**Finding the biaxial strain in its plane that gives La2GeBr2 (single layer) its target minimum direct gap**

This part of the work searches over biaxial strain in its plane for La2GeBr2 (single layer) until its minimum direct gap matches 0.56 eV to within 0.01 eV, using LDA (VWN) calculations in FLEUR. All geometries come from an earlier relaxation with r2SCAN. We can carry out the calculations at 0, +0.8, +1.6 and +2.4 %, and at no other settings.

The first run, at 0 %, gives 0.45 eV.

A value that is too low from the very end of the range narrows things down to one side. Our next run therefore used +1.6 %, and it returned 0.56 eV. With that inside the tolerance, we can stop. The search used two runs altogether.